To find which of 15 crystals that contain aluminium has a minimum direct gap of 1.434 eV within 0.200 eV, calculations with LDA in GPAW were carried out candidate by candidate. The crystal structures had previously been relaxed with PBEsol. For all candidates, the mean atomic mass is known in advance, as listed below.

<table>
<tr><th>candidate</th><th>mean atomic mass (u)</th></tr>
<tr><td>NaAlO2 (Fd-3m)</td><td>20.49</td></tr>
<tr><td>Ga3AlN4 (P-43m)</td><td>36.52</td></tr>
<tr><td>BaHfAl2O6 (R32)</td><td>46.58</td></tr>
<tr><td>CaHfAl2O6 (Imm2)</td><td>36.85</td></tr>
<tr><td>AlCuTeS (I2_12_12_1)</td><td>62.55</td></tr>
<tr><td>Al3InO6 (Pm)</td><td>29.18</td></tr>
<tr><td>YAl2GaO6 (Cm)</td><td>30.86</td></tr>
<tr><td>AlGa2As2P (P3m1)</td><td>57.87</td></tr>
<tr><td>Al3Ga2InP6 (Pm)</td><td>43.42</td></tr>
<tr><td>Al2InAs2P (I-4m2)</td><td>58.27</td></tr>
<tr><td>ScAlO3 (R3c)</td><td>23.99</td></tr>
<tr><td>Al3GaO6 (R3)</td><td>24.67</td></tr>
<tr><td>Sc2AlGaO6 (P-6m2)</td><td>28.26</td></tr>
<tr><td>AlInS3 (P6_3/mmc)</td><td>47.60</td></tr>
<tr><td>ScAl2InO6 (P-3m1)</td><td>30.97</td></tr>
</table>

For crystals that contain aluminium, earlier results indicate that the minimum direct gap is mostly smaller where the mean atomic mass is higher. This was taken into account when the candidates were chosen.

The first candidate is Al3GaO6, whose minimum direct gap was calculated as 4.867 eV. As the value exceeded the target, Al2InAs2P, whose mean atomic mass is higher at 58.27 u, was calculated next and gave 1.097 eV. By a linear estimate from the two latest results, the target corresponds to a mean atomic mass of about 55.27 u. The closest remaining candidate, AlGa2As2P at 57.87 u, yielded 0.936 eV. Contrary to expectation, the result for AlGa2As2P lies further from the target, so the mean atomic mass alone is not decisive. Further candidates were then calculated. As the value fell short of the target, AlInS3, whose mean atomic mass is lower at 47.60 u, was calculated next and gave 1.044 eV. A crystal with a lower mean atomic mass was needed after this low value, and Al3Ga2InP6, at 43.42 u, was calculated, giving 1.394 eV. This crystal is thus the one that was looked for, and no further candidates were calculated.